**Tuning the mean nearest-neighbour distance of AlCo (CsCl type) by pressure**

For AlCo (CsCl type), the pressure is varied until the mean nearest-neighbour distance is 2.4552 Å within 0.0010 Å. All runs use PBE in Quantum ESPRESSO 7.5. Calculations can be run at 0, 1.5, 3 and 6 GPa only.

The first run, at 6 GPa, gives 2.4423 Å.

So far the result is too low, and because pressure usually brings the atoms closer together, the search moves to 1.5 GPa: 2.4612 Å.

Taking the last two runs as a straight line, the target falls at about 2.9 GPa. The closest setting available, 3 GPa, yields 2.4546 Å.

This meets the target within the tolerance. The search ends after three runs.

The table below gives every run in order of execution.

```
pressure (GPa)	mean nearest-neighbour distance (Å)
6	2.4423
1.5	2.4612
3	2.4546
```